Using CP2K with PBEsol, we calculate the band gap of 13 crystals that contain tin one at a time, until one reaches 1.759 eV within 0.070 eV. All crystal structures used here come from an earlier relaxation with PBE. The table below lists the mean atomic mass of each candidate, which is already known.

| candidate | mean atomic mass (u) |
|---|---|
| HfSn3O8 (P-4m2) | 55.2 |
| Ti2Sn3O10 (Cmmm) | 40.8 |
| ZnCuSn2O4 (P4mm) | 53.8 |
| In2AgSn (P4/mmm) | 114.1 |
| Ba3ZrSnPbO9 (Amm2) | 64.9 |
| Si4GeSn (Imm2) | 50.6 |
| Ni3Cu3Sn2 (R-3m) | 75.5 |
| Ti2SnPbO6 (R32) | 51.8 |
| HfSn2O6 (P-3m1) | 56.9 |
| SnSiO4 (Cmmm) | 35.1 |
| Ca2TiSnO6 (P4/mmm) | 34.3 |
| Zr10Al3Sn3 (P-62m) | 84.3 |
| Mg2SiSnO6 (R3) | 29.1 |

For crystals that contain tin, earlier results mostly pair a higher mean atomic mass with a smaller band gap. Candidates are picked with this in mind. Starting from Ba3ZrSnPbO9, the calculated band gap is 0.723 eV. Too low. Moving to a lower mean atomic mass, we try SnSiO4 (35.1 u) and get 1.725 eV. This crystal is the one sought, so the search ends after two runs.